Finding the biaxial strain in the (0001) plane that gives K6ZnTe4 (P6_3mc) its desired mean nearest-neighbour distance

The aim here is to find the biaxial strain in the (0001) plane at which K6ZnTe4 (P6_3mc) attains a mean nearest-neighbour distance of 3.1684 Å, to within 0.0020 Å. The answer comes from calculations with PBE, run in VASP 6.6.1. Within this study, a crystal can be computed at -2, -1, 0, +1 and +2 % only.

An initial run is made at 0 %, and it gives 3.1791 Å. It is well established that stretching a crystal usually moves its atoms apart. As the current result was too high, the setting -2 % was the sensible next choice, and it returned 3.1592 Å. A straight line through the previous two results meets the target at approximately -1.1 %. Running at the nearest available setting, -1 %, gives 3.1689 Å. The value is acceptably close to 3.1684 Å, and no further runs are required.